Finding the pressure that gives YB6 (Pm-3m) a wanted density

We want the density of YB6 (Pm-3m) to come to 3.829 g/cm³, within 0.010 g/cm³, by changing the pressure. Calculations with PET-OMAD-S in UPET show when it does. The choice is limited to 0, 2.5, 5, 7.5 and 10 GPa, the only settings at which runs can be made.

We start at 0 GPa and get 3.772 g/cm³. Because pressure raises the density, a value that is too low points to 2.5 GPa. That run gives 3.832 g/cm³. This meets the target within the tolerance, and the search ends.